A search over pressure for a chosen minimum direct gap of GaAlP2 (P3m1)

For GaAlP2 (P3m1), the question was at which pressure its minimum direct gap would equal 1.73 eV, to within 0.02 eV. Runs with PBEsol in VASP were made to answer it. Runs could be performed only at 0, 2, 4 and 8 GPa.

Starting at 0 GPa, the first result was 1.56 eV. Since the first run was at the limit of the range and gave too low a value, every remaining candidate lay on one side of it. The following run used 2 GPa and returned 1.65 eV. A linear estimate from the last two runs put the target at about 3.8 GPa, so the next run was made at the nearest available setting, 4 GPa. It gave 1.73 eV. That value was close enough to 1.73 eV, and no further runs were made. In total the search took three runs.